What share of Si replaced by Ge brings the density of PtSi (Pnma) to 11.97 g/cm³, within 0.06 g/cm³? This was settled by calculations with PBE, using GPAW. The answer has to be looked for among 0, 25, 50, 75 and 100 %, since runs are possible at these settings only.

At 50 %, the first run gave 12.61 g/cm³.

Too high a value was obtained, and one run does not show which way to go. A second run at 25 % gave 12.32 g/cm³.

Going further in the same direction, a run at 0 % was made, giving 12.01 g/cm³.

This agrees with the target of 11.97 g/cm³ within the tolerance. In total, three runs were made.

Below, each of the runs is listed in the order in which it was done.

| share replaced (%) | density (g/cm³) |
|---|---|
| 50 | 12.61 |
| 25 | 12.32 |
| 0 | 12.01 |